For Te (P3_121) we seek the biaxial strain in the (0001) plane that brings its density to 6.837 g/cm³, allowing a tolerance of 0.020 g/cm³. The calculations are run with PBEsol+D3 in SIESTA. Only the settings -3, -1.5, 0, +1.5 and +3 % can be computed. Intermediate values are not available.

The first run, at 0 %, gives 6.736 g/cm³.

It is known that stretching a crystal usually lowers its density. With the present result too low, that points us towards -1.5 %, and the calculation there gives 6.848 g/cm³. This meets the target of 6.837 g/cm³ within the tolerance, and the search ends after two runs.